To find where the uniaxial stress of Rb3K3Au2O2 (P-4m2) comes to 0.42 GPa, within 0.06 GPa, we vary the strain along [110] under uniaxial stress and calculate each setting with SevenNet-l3i5 in SevenNet 0.13.0. Each candidate setting must come from this list: -2.4, -1.2, +1.2 and +2.4 %.

A first calculation at +2.4 % yields 0.55 GPa. The current value is too high. It is known that more stretching needs more tensile stress, so the search shifts to -1.2 % and finds -0.28 GPa.

The target lies between the results at -1.2 % and +2.4 %, so we try +1.2 % in between. It gives 0.27 GPa. The target of 0.42 GPa lies between the results for +1.2 % and +2.4 %, two neighbouring settings, yet neither result falls within the tolerance. The closer one is +2.4 %, with 0.55 GPa. A straight line between the two results reaches the target at about +1.8 %.

The following table collects each calculation from the text, in the sequence in which it ran.

```
strain (%)  uniaxial stress (GPa)
2.4                          0.55
-1.2                        -0.28
1.2                          0.27
```